The question is which of these 9 crystals of four elements has a minimum optical phonon frequency of 93 cm⁻¹, within 3 cm⁻¹. The minimum optical phonon frequency is calculated with PET-OMat-S in UPET 0.3.1, one candidate at a time. Earlier calculations already provide the bulk modulus of all candidates:

```
candidate             bulk modulus (GPa)
VSi5SnC5 (Cm)                     164.70
AlGa6Sb4As3 (R3m)                  49.58
Li4InAgGe2 (R-3m)                  42.57
Sc2Co3Ru3C2 (P-4m2)               209.86
PtRu3Si3Ge (Pm)                   195.78
Li2La2GaSi2 (Cmc2_1)               55.95
Zn3Cd3TeS5 (P3m1)                  53.51
LiAg2PS4 (I-42m)                   43.09
Zn4Cd4SeS7 (P3m1)                  57.32
```

For crystals of four elements, earlier results link a higher bulk modulus to a higher minimum optical phonon frequency in most cases. This is used to pick the next candidate.

The search begins with LiAg2PS4, which gives 44 cm⁻¹. The result is below the target, so I moved to a crystal with a higher bulk modulus, namely PtRu3Si3Ge at 195.78 GPa. It gives 94 cm⁻¹. This is close enough to 93 cm⁻¹, and the search ends here after two runs.